The question addressed here is the thickness of a film with (11-20) faces needed for the ionisation energy of Ga4SbAsP2 (R3m) to reach 5.048 eV within 0.020 eV. It is answered by r2SCAN calculations run in VASP. Calculations are available only at 4.1, 6.1, 8.1 and 10.2 Å.

The search starts at 6.1 Å, where the result is 5.285 eV. The value exceeds the target, but one run alone does not reveal the direction to go. A second run at 10.2 Å gives 5.052 eV. This meets the target 5.048 eV within the tolerance, and no further run is needed.